Target: effective hole mass of 0.44 mₑ, tolerance 0.04 mₑ, among 9 crystals of space group P3m1. Effective hole mass is computed per candidate, using r2SCAN+rVV10 in the unnamed code.

Band gap of the candidates, from earlier calculations:

| candidate | band gap (eV) |
|---|---|
| In8Te2Se3S3 | 0.72 |
| Al4Se3S | 1.48 |
| TiSi3O8 | 4.76 |
| Al8Te2Se3S3 | 0.97 |
| Sn4Se7S | 0.97 |
| ScGe2SbTe5 | 0.40 |
| ZnPbSe2 | 0.79 |
| Pb3I5Br | 2.51 |
| Ga8Te2Se3S3 | 1.04 |

The choice follows a trend seen before in crystals of space group P3m1. A larger band gap there mostly means a larger effective hole mass.

First candidate: Sn4Se7S. Effective hole mass: 0.57 mₑ. Result too high. Next candidate In8Te2Se3S3, band gap 0.72 eV, smaller than before. Result 0.28 mₑ. This lies below the target. A crystal with a larger band gap is tried next: ZnPbSe2, at 0.79 eV. The result is 0.46 mₑ. Target met. This crystal ends the search after three runs.